### Searching among crystals that contain oxygen for a given volume per atom

Among 8 crystals that contain oxygen, we look for one whose volume per atom comes to 26.37 Å³, allowing 0.20 Å³. The volume per atom is obtained with PBE+D3(BJ) in SIESTA 5.4.2, candidate by candidate.

For every candidate the mean atomic mass is known in advance. The values are given below.

```
candidate          mean atomic mass (u)
GaIn3O6 (R3)                      51.02
GeO2 (P3_221)                     34.88
Mg3As2O8 (P2_1/c)                 26.98
KBaNaSnO4 (P-1)                   47.77
GaInO3 (Cm)                       46.51
Ba2SO (R-3m)                      80.68
Ba2AgIO6 (Fm-3m)                  60.54
AlGaO3 (R32)                      28.94
```

For crystals that contain oxygen, earlier results link a higher mean atomic mass to a larger volume per atom in most cases. The choice of the next candidate follows this rule. For GaIn3O6, the first candidate, the calculation gives 12.31 Å³. With the last value too low, Ba2SO is taken next, as its mean atomic mass (80.68 u) is higher. The calculation yields 26.40 Å³. The crystal sought is therefore this one, found within the tolerance of the target after two runs.